At which strain along [1-100] under uniaxial stress does the band gap of MgCdGeSnO6 (R3) come to 3.102 eV, within 0.006 eV? Calculations with HSE06@PBE in GPAW are used to answer this. Before the present calculations, each structure was relaxed with PBEsol. Only the following settings can be computed: -2, -1, 0, +1 and +2 %.

At 0 %, the first calculation gives 3.183 eV. A second run at -1 % is needed to establish the direction, since the first value is too high. It gives 3.210 eV.

A linear estimate based on the last two runs gives roughly +3.0 %. The next run uses +2 %, nearest to that, and yields 3.104 eV. This run is within the tolerance. No further settings are tried.